## Target minimum direct gap for Sr2TaInO6 (C2/m): search over the biaxial strain in the (100) plane

Calculations with PBEsol in SIESTA 5.4.2 are used to find at which biaxial strain in the (100) plane the minimum direct gap of Sr2TaInO6 (C2/m) comes to 3.77 eV, within 0.02 eV. The choice of setting is limited to 0, +1, +2 and +3 %.

The search begins at 0 %, which gives 3.83 eV.

The search started at an end of the range. That result is too high. The remaining settings all lie on one side. We run +1 % next and obtain 3.73 eV.

0 % and +1 % are neighbours, and the target of 3.77 eV falls between their results. Neither is within the tolerance. No setting meets the target. The nearest result is 3.73 eV, from +1 %. Linear interpolation puts the target at about +0.6 %.